Finding the strain along [1-100] under uniaxial stress that gives TaNbCo8Mo2 (P3m1) the wanted volume per atom

The goal is to find the strain along [1-100] under uniaxial stress at which the volume per atom for TaNbCo8Mo2 (P3m1) comes to 11.844 Å³, within 0.008 Å³. I ran PBEsol calculations in the unnamed code at several settings. The calculations can only be done at -1, 0, +1 and +2 %. Any answer has to come from that set.

Starting at 0 %, the result is 11.902 Å³.

The current value is too high, and stretching a crystal usually gives it more volume. That makes -1 % the sensible next step. It gave 11.849 Å³.

Good enough, as it's inside the tolerance, and the search ends there.